To find the biaxial strain in the (11-20) plane at which the volume per atom of MgZn2CdO4 (R3m) comes to 13.30 Å³ (within 0.02 Å³), I ran r2SCAN calculations in VASP 6.6.1. Settings other than 0, +1, +2 and +3 % could not be run, so only those values are covered.

Starting at 0 %, the result is 12.89 Å³. So far the result is too low, and stretching a crystal usually gives it more volume. That points to +1 %, and running it gave 13.01 Å³. From a linear estimate through the last two runs, the target should be near +3.4 %. The closest available setting, +3 %, gives 13.30 Å³. That matches 13.30 Å³ within tolerance, so the search is done.

Below is each run mentioned above, listed in the order it was made.

| strain (%) | volume per atom (Å³) |
|---|---|
| 0 | 12.89 |
| 1 | 13.01 |
| 3 | 13.30 |